## Searching crystals that contain rhodium for a target volume per atom

The aim was to identify which of 14 crystals that contain rhodium had a volume per atom of 13.6 Å³ within 0.2 Å³. Candidates were calculated one after the other with PET-OMat-S in UPET. The mean atomic mass, already known for every candidate, is listed in the following table.

| candidate | mean atomic mass (u) |
|---|---|
| Al4Co3Rh (Im-3m) | 48.45 |
| AlCuRh2 (Pmm2) | 74.09 |
| CuRh2O4 (spinel) | 47.62 |
| CuRh (R-3m) | 83.23 |
| TiAlCoRh (Pmmm) | 59.17 |
| LaYAl4Rh6 (P6/mmm) | 79.43 |
| Co3RhRu (Cm) | 76.16 |
| Rh2WO6 (P4_2/mnm) | 53.96 |
| LaRh2 (cubic Laves) | 114.91 |
| LaSmNi2Rh2 (Imm2) | 102.08 |
| Sc4FeCo3Rh4 (P2/m) | 68.68 |
| Rh5Mo (Cm) | 101.75 |
| Al3CuPtRh (P4mm) | 73.75 |
| Al3NiRh2 (P-3m1) | 57.58 |

Candidates were chosen according to earlier findings for crystals that contain rhodium, in which a higher mean atomic mass mostly accompanied a larger volume per atom. The calculation for Al3CuPtRh, the first candidate, yielded 13.9 Å³. This result was too high, so a crystal with a lower mean atomic mass was taken next: Sc4FeCo3Rh4, with 68.68 u, gave 15.2 Å³. The value for Sc4FeCo3Rh4 did not follow the rule of thumb and lay further from the target. The mean atomic mass alone thus did not decide the outcome, and the search proceeded. As the result was too high, Al3NiRh2 followed, with a lower mean atomic mass of 57.58 u. It gave 13.1 Å³. Drawing a straight line through the last two results gave an estimated mean atomic mass of about 60.22 u. The closest remaining candidate was TiAlCoRh, with 59.17 u, which gave 13.5 Å³. This value fell within the tolerance, so the crystal was accepted and the search was concluded.